### The minimum direct gap across crystals that contain indium: a search for a set value

Which of 15 crystals that contain indium has a minimum direct gap of 3.270 eV, within 0.100 eV, is determined by calculating the minimum direct gap of one candidate at a time with HSE06 in VASP. Geometries were taken from a prior relaxation with PBEsol. The following table lists the mean atomic mass, already known, for each candidate.

```
candidate         mean atomic mass (u)
Al2InAsP2 (Imm2)                    51
Y6ScInN8 (P2/m)                     50
InAlN2 (R3m)                        42
Ga4InAs5 (I-4)                      77
LiInCl2 (P4/mmm)                    48
ScAl2InN4 (P2/m)                    34
GaInN2 (R-3m)                       53
ScInCu2O4 (C2/m)                    44
AlIn2N3 (P3m1)                      50
InB3As4 (P-43m)                     56
InSbTe2Se (Cm)                     114
Al2InF9 (P4/mmm)                    28
Sc2InN3 (C2/m)                      41
AlIn2Sb2P (Imm2)                    89
AlIn5P6 (P-4m2)                     66
```

For crystals that contain indium, earlier results indicate that the minimum direct gap is mostly smaller where the mean atomic mass is higher. This trend is used to select the next candidate.

The first calculation, for InAlN2, gives 1.941 eV.

Since the value falls short of the target, the search moves to a lower mean atomic mass and takes Al2InF9 (28 u). Its result is 7.649 eV.

From the last two results, a linear estimate locates the target at a mean atomic mass of about 39 u. Sc2InN3, at 41 u, is the closest candidate left and gives 2.944 eV.

The result is too low. The next candidate therefore has a lower mean atomic mass: ScAl2InN4, at 34 u, which gives 3.210 eV.

This meets the target within the tolerance, and the crystal sought is thus identified.